Here the aim is to adjust the biaxial strain in the (0001) plane until the maximum zone-centre phonon frequency without LO shift of Si3Ge3N8 (R3) comes within 2.00 cm⁻¹ of 925.68 cm⁻¹. Each run is a calculation with PBEsol in Quantum ESPRESSO. The available settings are limited to -1.5, -0.75, 0, +0.75 and +1.5 %, and the answer must be sought among these.

A first calculation is made at 0 %. The result is 903.37 cm⁻¹.

The result falls short of the target. With only one point, the right direction is unknown, so a second calculation follows at −1.5 %. It gives 925.83 cm⁻¹.

With this result the target is met within the tolerance. In total the search required two runs.

If we interpolate between the results, we find that exactly 925.68 cm⁻¹ would be obtained at approximately −1.490 %.